Among 11 crystals of space group F-43m that contain silicon, we look for one with a density of 2.1 g/cm³, within 0.2 g/cm³. The density is calculated for one candidate at a time with PBE in VASP 6.6.1.

The mean atomic mass needs no new calculation, since it is known for every candidate. Here it is.

| candidate | mean atomic mass (u) |
|---|---|
| SiB5C | 13.4 |
| Si3F4 | 22.9 |
| Na4CoSi | 29.8 |
| SiB5 | 13.7 |
| PdIrSi4 | 68.5 |
| Si4PI | 45.0 |
| TaSi3 | 66.3 |
| Si2As | 43.7 |
| Al2Si | 27.3 |
| Si2C | 22.7 |
| Si5Se | 36.6 |

For crystals of space group F-43m that contain silicon, earlier results suggest a useful rule: where the mean atomic mass is higher, the density is mostly higher too. This helps decide which candidate to try. For Al2Si, tried first, the density is 2.4 g/cm³. Too high, so we move to a lower mean atomic mass. The choice is Si3F4, whose mean atomic mass is 22.9 u, and its result is 2.4 g/cm³. The result is above the target. Turning to a crystal with a lower mean atomic mass, we pick Si2C (22.7 u) and get 2.1 g/cm³. This result is within the tolerance, and so this crystal is the answer to the search.